### A screen of crystals that contain sodium by Young's modulus

We looked for a crystal among 13 crystals that contain sodium whose Young's modulus is 26.8 GPa, with a tolerance of 6.0 GPa. Each candidate was calculated in turn with MACE-MPA-0 in MACE.

We start from the mean nearest-neighbour distances of the candidates, which were calculated before:

| candidate | structure | mean nearest-neighbour distance (Å) |
|---|---|---|
| NaTa2AgO6 | R3 | 2.0781 |
| NaSbS2 | R-3m | 2.8298 |
| Na6SbAsO8 | P23 | 2.0225 |
| Na6BiAs | P4/mmm | 3.1776 |
| Na2ReMoO6 | R-3 | 2.0275 |
| BaNa2S2 | P-3m1 | 2.9150 |
| Na3Li5Se4 | P-43m | 2.7315 |
| Na3Bi2PS6 | P-3m1 | 2.7920 |
| NaLiFe2As2 | P4mm | 2.5089 |
| NaLaPb2O6 | P4/mmm | 2.2917 |
| NaGaSiGeO6 | C2 | 1.7809 |
| NaLiAl2O4 | C222_1 | 1.8682 |
| Na2TiMoO6 | P4/mmm | 2.0567 |

For crystals that contain sodium, a larger mean nearest-neighbour distance usually goes along with a lower Young's modulus, based on earlier results. This helped us choose the next candidate.

We started with Na3Li5Se4, which gives 37.2 GPa.

This is higher than we want, so we went to Na3Bi2PS6, whose mean nearest-neighbour distance of 2.7920 Å is larger. We get 64.3 GPa.

For Na3Bi2PS6, the result moved away from the target, against the rule of thumb, so the mean nearest-neighbour distance is not all that counts. We carried on with the search. To bring the result down, Na6BiAs was tried, having a larger mean nearest-neighbour distance of 3.1776 Å. It gives 24.9 GPa.

This crystal fits the target of 26.8 GPa, and the search ends after three runs.